## Search for the biaxial strain in the (001) plane that gives CdZnS2 (P-4m2) the wanted volume per atom

The aim is to find the biaxial strain in the (001) plane at which CdZnS2 (P-4m2) has a volume per atom of 22.464 Å³ (within 0.060 Å³), using Stillinger-Weber calculations carried out with LAMMPS. At -2.4, -1.2, 0, +1.2 and +2.4 %, and at no other setting, runs could be performed.

A value of 22.156 Å³ is obtained in the first run, at 0 %.
The value obtained so far is too low. Since stretching a crystal usually gives it more volume, the next run uses +2.4 %, which gives 22.693 Å³.
Next, +1.2 % is chosen as the available setting nearest to +1.4 %, where a straight line through the last two results meets the target. It gives 22.429 Å³.
The result meets the target of 22.464 Å³ within the tolerance, which ends the search.